### Finding the biaxial strain in the (001) plane that gives Ga2SbAs (P-4m2) a chosen mean nearest-neighbour distance

The goal is to find the biaxial strain in the (001) plane that gives Ga2SbAs (P-4m2) a mean nearest-neighbour distance of 2.5335 Å, within 0.0010 Å. Calculations with PBEsol in VASP are used for this. Results can be computed for 0, +1, +2 and +3 %, but not for any other setting.

The first run, at 0 %, gives 2.5230 Å. So far the result is too low. Since stretching a crystal usually moves its atoms apart, the next setting should be +2 %. The run with +2 % gives 2.5428 Å. Following a straight line through the last two points, the target lies near +1.1 %. The next run is therefore at +1 %. It gives 2.5328 Å. This is within the tolerance. The search is complete.